## Crystals of two elements: selection by Debye temperature

Which of 13 crystals of two elements has a Debye temperature of 357.46 K, within 10.00 K? To answer this, the Debye temperature is computed with SevenNet-l3i5, using SevenNet, for one candidate at a time. Earlier calculations give the mean nearest-neighbour distance of each candidate, as listed in the following table.

\begin{tabular}{lrr}
\hline
candidate & structure & mean nearest-neighbour distance (Å) \\
\hline
NbMo & CsCl type & 2.809 \\
Ru5Re & P-62m & 2.676 \\
CoRh & WC type & 2.569 \\
AgPt3 & Cu3Au type & 2.834 \\
Co5B2 & C2/c & 2.016 \\
TiO2 & Fd-3m & 1.821 \\
MnFe6 & C2/m & 2.414 \\
NiRu11 & Pmm2 & 2.643 \\
CuRu3 & R-3m & 2.681 \\
GeSn & wurtzite & 2.665 \\
Ca3In2 & P4/mbm & 3.334 \\
CaAl2 & cubic Laves & 2.999 \\
NiP2 & C2/c & 2.203 \\
\hline
\end{tabular}

Earlier results for crystals of two elements show that those with a larger mean nearest-neighbour distance mostly have a lower Debye temperature. This guides the choice of candidates. The search begins with AgPt3, and the calculation gives 222.89 K. This is too low, so the next candidate should have a smaller mean nearest-neighbour distance: MnFe6, with 2.414 Å. It gives 506.05 K. A straight line fitted to the previous two results reaches the target at a mean nearest-neighbour distance of about 2.634 Å. Of those not yet calculated, NiRu11 (2.643 Å) comes nearest and yields 373.57 K. From the last two results, a linear estimate puts the target at a mean nearest-neighbour distance of about 2.671 Å. The best match among the remaining candidates is Ru5Re, with 2.676 Å. It gives 362.19 K. This crystal meets the target of 357.46 K within the tolerance, and the search ends after four runs.